**The lattice parameter b of Al2GaInSbAs3 (Pm) as a function of pressure**

I sought the pressure at which the lattice parameter b of Al2GaInSbAs3 (Pm) comes to 4.104 Å with a tolerance of 0.003 Å, running LDA calculations in CP2K at several settings. Calculations are available only at the following settings: 0, 1, 2 and 3 GPa.

At 0 GPa, the starting point, the result is 4.124 Å. The value so far is too high. Since pressure usually shortens the lattice parameters, I move to 2 GPa, which gives 4.082 Å. From the last two runs, a linear estimate puts the target at roughly 1.0 GPa. At 1 GPa, the nearest available setting, the result is 4.103 Å. With 4.103 Å at 1 GPa, the target is reached, after three runs in all.